Which of the crystals of space group I-4m2 has the wanted volume per atom

Here are 9 crystals of space group I-4m2. We want one whose volume per atom comes to 26.64 Å³, within 0.60 Å³. Candidates are calculated one after another with PBE in VASP.

The mean atomic mass of each candidate is known in advance, as the table shows:

```
candidate  mean atomic mass (u)
Sn2CO2                       56
K2INO8                       29
ZnCd2Se2S                    80
Ga2TlAs3                     95
In5Sb3P2                    100
HfGe2SnO8                    48
Ga5AsP4                      55
GeBiSbSe4                   103
Hf2NbMoN4                    75
```

The choice of candidates draws on a trend seen in crystals of space group I-4m2. There, a higher mean atomic mass mostly goes with a larger volume per atom.

The search opens with Sn2CO2. Its volume per atom is 15.09 Å³. The result falls short. We turn to a crystal with a higher mean atomic mass: In5Sb3P2, at 100 u. Its result is 32.21 Å³. A linear estimate from the last two results points to a mean atomic mass near 86 u. The closest remaining candidate is ZnCd2Se2S, with 80 u. Its result is 26.42 Å³. The result falls within the tolerance. This is the crystal the search set out to find.